### Looking through sheets that contain tin for a set work function

Which of 12 sheets that contain tin has a work function of 5.93 eV, within 0.05 eV? The work function is calculated with PBEsol in GPAW, one candidate at a time.

For each candidate, the mean nearest-neighbour distance comes from earlier calculations. They are listed below.

```
candidate    mean nearest-neighbour distance (Å)
VSn2S6                                      2.45
WSnTe4                                      2.76
Ti2Sn2SeS7                                  2.46
Ta3SnS8                                     2.47
Nb2SnTe6                                    2.82
Zr2WSnSe8                                   2.59
SnTe2                                       2.93
Nb2SnSe6                                    2.62
TiSnSe2S2                                   2.49
Ti2Sn2Se7S                                  2.53
Nb2SnS6                                     2.49
GeSn2Te4Se2                                 2.75
```

In earlier results for sheets that contain tin, those with a larger mean nearest-neighbour distance mostly had a smaller work function. This rule shapes which candidate comes next.

Starting with SnTe2, we get 5.06 eV.

This is below the target. A candidate with a smaller mean nearest-neighbour distance should help, and Nb2SnSe6 has one, at 2.62 Å. Its result is 5.19 eV.

That is too low, so the next candidate should have a smaller mean nearest-neighbour distance. The choice is VSn2S6, whose mean nearest-neighbour distance is 2.45 Å. It gives 5.97 eV.

It lies within the tolerance, so this is the crystal that was sought. The search took three runs.